The question addressed here is which biaxial strain in the (0001) plane gives Si5Ge (P3m1) a mean nearest-neighbour distance of 2.352 Å, with a tolerance of 0.002 Å. The answer is obtained from PBE calculations in GPAW. The set of admissible settings is restricted to -2, -1, 0, +1 and +2 %.

The first run, at 0 %, gives 2.384 Å. With the value too high, the relation that stretching a crystal usually moves its atoms apart determines the side on which to continue. The run at −2 % returns 2.353 Å. The result matches the target within the tolerance, and the workflow stops after two runs.